Task: find the share of Zn replaced by In at which the lattice parameter b of Zn2Al3 (P-1) reaches 5.319 Å, within 0.040 Å. Calculations use PBEsol in VASP. The calculations cover 0, 25, 50 and 100 %. No other settings are available.

The first run is at 0 %. It gives 4.899 Å. Too low on the first run, which used an end setting. The remaining settings all lie on one side. Next: 50 %. Result: 5.327 Å. The result is close enough to 5.319 Å. The search ends here, after two runs. Interpolated estimate for exactly 5.319 Å: about 49.1 %.